# AlB3N4 (Imm2): finding the pressure that gives the wanted lattice parameter c

I looked for the pressure that gives AlB3N4 (Imm2) a lattice parameter c of 4.702 Å, allowing 0.001 Å either way. The calculations use PBE+D3(BJ) in the unnamed plane-wave code. The available runs cover 0, 2, 4 and 8 GPa and nothing in between.

Starting at 0 GPa, I obtain 4.708 Å. At this point the value was too high, and it is known that pressure usually shortens the lattice parameters. Following that, I tried 4 GPa, which gave 4.697 Å.

From a straight line through the last two runs I expect the target near 2.2 GPa, so I go to 2 GPa, the closest available. The result is 4.702 Å. At 2 GPa I get 4.702 Å, which meets the target of 4.702 Å. In total I made three runs.